To find the biaxial strain in the (110) plane that gives Cs3TaO8 (I-42m) a density of 5.04 g/cm³ within 0.01 g/cm³, I ran r2SCAN calculations in VASP. We can only run the calculations at -1.5, 0, +1.5 and +3 %.

Starting at 0 % gives 5.12 g/cm³. The value so far is too high. Since stretching a crystal usually lowers its density, the next run was +3 %, which gave 4.95 g/cm³. From a straight line through the last two points, the target falls at about +1.4 %. At +1.5 %, the nearest setting, the result is 5.04 g/cm³. This meets the target of 5.04 g/cm³ within the tolerance, and the search stops after three runs.